In this example we search for a value of the strain along [001] under uniaxial stress. At that value, the transverse strain of CdBiClO2 (P2_1/m) should be −0.378 %, give or take 0.040 %. We use PBE+D3(BJ) in VASP 6.6.1 for every run. Only the following settings can be chosen for a run: -1, -0.5, +0.5 and +1 %.

We begin at −1 %. The first run gives 0.402 %. The current value is too high. Here the physics helps, since a crystal that is stretched in one direction usually shrinks across it. The next setting is therefore −0.5 %. It gives 0.197 %. Draw a straight line through the last two runs. It reaches the target at about +0.90 %. The nearest available setting is +1 %, which gives −0.392 %. That is what we wanted. The target of −0.378 % is reached within the tolerance, and the search ends after three runs.